Searching sheets that contain molybdenum for a target minimum direct gap

The aim here is to find, among 12 sheets that contain molybdenum, one with a minimum direct gap of 0.95 eV to within 0.07 eV. Each candidate gets its own PBE+D3(BJ) calculation in VASP 6.6.1, one after the other.

From previous calculations we know the mean nearest-neighbour distance for every candidate. Here they are:

| candidate | form | mean nearest-neighbour distance (Å) |
|---|---|---|
| MoS2 | parallel, S over a hollow | 2.4003 |
| NbReMo2S8 | single layer | 2.4008 |
| Mo2TeSe3 | 2 layers | 2.5604 |
| ZrMo2O8 | 2 layers | 1.7908 |
| Mo2SeS3 | single layer | 2.4206 |
| WMoSe4 | 3 layers | 2.5321 |
| WMo2Se6 | 2 layers | 2.5309 |
| TaNbMo2O11 | 2 layers | 1.8126 |
| WMoTe3S | 3 layers | 2.5635 |
| MoAsF | single layer | 2.3171 |
| MoAsI | single layer | 2.6480 |
| Mo3Se2S4 | single layer | 2.4292 |

Earlier results for sheets that contain molybdenum show that those with a larger mean nearest-neighbour distance mostly have a smaller minimum direct gap. We use this to guide the choice. First up is ZrMo2O8, with a minimum direct gap of 3.27 eV. To bring the value down to the target, we chose a crystal with a larger mean nearest-neighbour distance, namely WMoTe3S at 2.5635 Å. The result is 0.54 eV. A linear estimate from the last two results points to a mean nearest-neighbour distance near 2.4475 Å. The nearest remaining candidate is Mo3Se2S4 (2.4292 Å), which gives 1.69 eV. A straight line through the last two results puts the target at a mean nearest-neighbour distance of about 2.5156 Å. Of the candidates left, WMo2Se6 comes closest, with 2.5309 Å, and it gives 1.43 eV. That is too high, so we moved to a crystal with a larger mean nearest-neighbour distance: Mo2TeSe3, at 2.5604 Å. It gives 0.99 eV. That matches the target of 0.95 eV, so this crystal is our answer and the search is done.